Setting the minimum direct gap of K2NaGaAs2 (Ibam) by biaxial strain in the (001) plane

This search finds the biaxial strain in the (001) plane that gives K2NaGaAs2 (Ibam) a minimum direct gap of 2.45 eV, within 0.01 eV. Each run is a PBE0@PBE calculation in GPAW. Before these calculations, all structures had been relaxed with PBEsol. Calculations are available only at -3, -2, -1 and 0 %.

A first calculation at −1 % returns 2.34 eV. One run cannot show the direction for a value below the target. A run at −2 % is added and gives 2.40 eV. A straight line through the last two runs reaches the target at about −2.8 %. The nearest available setting, −3 %, gives 2.45 eV. The target is reached at −3 % with 2.45 eV, after three runs in total.